# Target minimum direct gap of SnS2 (R-3m) and the corresponding biaxial strain in the (0001) plane

For SnS2 (R-3m), the biaxial strain in the (0001) plane that brings the minimum direct gap to 1.476 eV within 0.008 eV was sought through calculations with PBEsol in VASP 6.6.1. The crystal structures had previously been relaxed with r2SCAN+D3(BJ). Runs are restricted to the settings -1.6, -0.8, 0, +0.8 and +1.6 %.

Initially, a value of 1.614 eV was obtained at 0 %. The result exceeds the target. Since one run cannot indicate the direction, a further run was made at −0.8 %, which yielded 1.622 eV. Reversing the direction, a run was made at +1.6 %, which yielded 1.472 eV. This result is within the tolerance, so the search was concluded. Between the runs, exactly 1.476 eV is reached by interpolation at about +1.555 %.